**Target substitution energy in tin-doped crystals**

Which of 13 tin-doped crystals has a substitution energy within 0.30 eV of 1.99 eV? Candidates are calculated one by one with PBEsol in VASP. The distance to the site's neighbours of each candidate is known from earlier calculations and is listed below.

```
candidate  crystal structure                      defect  mean distance to neighbours (Å)
GaBSb2                   R3m  Sn-doped, cell of 28 atoms                             2.43
TiSb2                 I4/mcm  Sn-doped, cell of 24 atoms                             2.92
Zr2HfCN2                P3m1  Sn-doped, cell of 24 atoms                             2.35
AlGa2N3                I-4m2  Sn-doped, cell of 30 atoms                             2.10
AlGaCu2O4              P-3m1  Sn-doped, cell of 32 atoms                             2.08
Ga4In3P7                  Cm  Sn-doped, cell of 28 atoms                             2.55
La3AlC                 Pm-3m  Sn-doped, cell of 40 atoms                             3.65
Ga2InN3               P6_3mc  Sn-doped, cell of 36 atoms                             2.11
TiNiSi                  Pnma  Sn-doped, cell of 24 atoms                             2.60
Al4GaN5                  R3m  Sn-doped, cell of 40 atoms                             2.07
Sc2InN3                 Amm2  Sn-doped, cell of 24 atoms                             2.16
Zr3HfN4                 R-3m  Sn-doped, cell of 32 atoms                             2.33
Sc5InN6                 P2/m  Sn-doped, cell of 24 atoms                             2.24
```

The candidates are tin-doped crystals. For such tin-doped crystals, earlier results link a larger distance to the site's neighbours with a lower substitution energy in most cases. The choice relies on this link. Starting with Sn-doped Zr3HfN4, the result is 6.52 eV. The value exceeds the target, so the search moves to a larger distance to the site's neighbours. Sn-doped TiSb2, at 2.92 Å, gives 0.15 eV. On a linear estimate, the target corresponds to a distance to the site's neighbours of about 2.75 Å. Among the candidates not yet tried, Sn-doped TiNiSi is closest with 2.60 Å. Its result is 1.94 eV. The value falls inside the tolerance. This is the crystal the search was for.